# Locating a target refractive index within crystals that contain fluorine

The search concerns which of 10 crystals that contain fluorine has a refractive index of 2.448 to within 0.020. Candidates are evaluated one by one using PBEsol in VASP. The following table lists the candidates together with their band gap, taken from earlier calculations.

| candidate | structure | band gap (eV) |
|---|---|---|
| NaIO2F2 | Cmcm | 4.2 |
| Li3Cl2F | I4/mmm | 6.0 |
| SnF2 | P2_12_12_1 | 3.2 |
| MgF2 | P6_222 | 6.5 |
| TlF | CsCl type | 1.1 |
| KHF2 | R-3m | 6.7 |
| SrZnF4 | P4/mmm | 3.9 |
| LiZnF3 | Pnma | 4.0 |
| AlAg2F5 | P4/mmm | 1.6 |
| ZnF2 | P6_222 | 4.1 |

The choice of candidates is guided by earlier results for crystals that contain fluorine, in which those with a larger band gap mostly show a lower refractive index. For AlAg2F5, chosen as the starting candidate, the refractive index is found to be 1.653. The result lies below the target, and the next candidate is therefore TlF, whose band gap is smaller at 1.1 eV. A value of 2.438 is obtained. This crystal is therefore the one sought, and the search was ended after two runs.